## Locating a prescribed band gap within crystals with the wurtzite structure

Which of 11 crystals with the wurtzite structure has a band gap of 7.40 eV, within 0.20 eV? The band gap is calculated with PBE+D3(BJ) in Quantum ESPRESSO, one candidate at a time. All calculations start from structures relaxed earlier with PBE.

For each candidate, the mean atomic mass is known in advance. The table lists it.

| candidate | mean atomic mass (u) |
|---|---|
| LiCl | 21 |
| InAs | 95 |
| CdTe | 120 |
| SiC | 20 |
| MgTe | 76 |
| CdO | 64 |
| MgO | 20 |
| GaN | 42 |
| ZnS | 49 |
| BeO | 13 |
| AlN | 20 |

Previous results on crystals with the wurtzite structure indicate that the band gap is mostly smaller when the mean atomic mass is higher. This trend directs the search.

1. Run 1: MgTe, with a band gap of 2.37 eV.
2. Since the value is below the target, the search moves to a lower mean atomic mass. BeO, at 13 u, yields 7.47 eV.

The crystal meets the criterion, so no further candidate is needed. Total: two runs.